Screening films that contain lanthanum by surface energy

Which of 13 films that contain lanthanum has a surface energy of 1.45 J/m², within 0.04 J/m²? We calculate the surface energy for one candidate at a time with PET-MAD-S 1.6 in UPET. Earlier calculations give the mean nearest-neighbour distance of each candidate:

```
candidate,crystal structure,film,mean nearest-neighbour distance (Å)
LaYSi(100),I4/mmm,6.7 Å,3.04
LaSeBr(010),Pnma,6.8 Å,2.92
LaBi3(111),Cu3Au type,8.7 Å,3.32
LaSbTe(100),P4/nmm,10.9 Å,3.15
Th3LaZn2(110),Fmm2,4.8 Å,2.95
La2InNi2(100),P4/mbm,3.8 Å,2.52
LaAs2(001),P2_1/c,15.2 Å,2.67
LaCu2Si2(100),I4/mmm,8.2 Å,2.50
La2Sb(100),I4/mmm,6.9 Å,3.28
LaAu(110),CsCl type,21.0 Å,3.14
LaB5C(110),P4mm,14.7 Å,1.82
LaInPt(10-10),P-62m,20.2 Å,2.91
La3ScIn2(10-10),P-3m1,14.4 Å,3.22
```

Earlier results on films that contain lanthanum show mean nearest-neighbour distance and surface energy moving in opposite directions in most cases. So a larger mean nearest-neighbour distance points to a lower surface energy.

LaAu(110) is tried first. Its surface energy is 0.77 J/m². Since the value is too low, the next candidate has a smaller mean nearest-neighbour distance. That is LaCu2Si2(100), with 2.50 Å. Its result is 1.44 J/m². This is the crystal we looked for.